The goal is a longitudinal speed of sound of 3.94 km/s, within 0.20 km/s, among 10 crystals of three elements. We calculate candidates one by one with PET-MAD-S 1.6 in UPET 0.3.1.

Previous calculations supply the volume per atom for all candidates. We list them here.

```
candidate         volume per atom (Å³)
HfPt4Ge (P-6m2)                  16.28
Nb6AlGa (P-4m2)                  17.45
ScInN2 (I-42d)                   15.11
ThVB4 (Cmmm)                     10.75
CdPb5Te6 (C2/m)                  33.89
Cs2PtI6 (Fm-3m)                  42.39
Ga3InSb4 (P3m1)                  30.42
Cu2AgPt (I4/mmm)                 13.90
ZrTi4N5 (C2/m)                   10.11
TiInN2 (P4/mmm)                  11.16
```

For crystals of three elements, earlier results link a larger volume per atom to a lower longitudinal speed of sound in most cases, and we pick candidates accordingly. First comes Cs2PtI6, with a result of 1.81 km/s. This is too low, so we move to a crystal with a smaller volume per atom: Ga3InSb4, with 30.42 Å³. It gives 3.86 km/s. The search therefore ends with this crystal as the one we are looking for.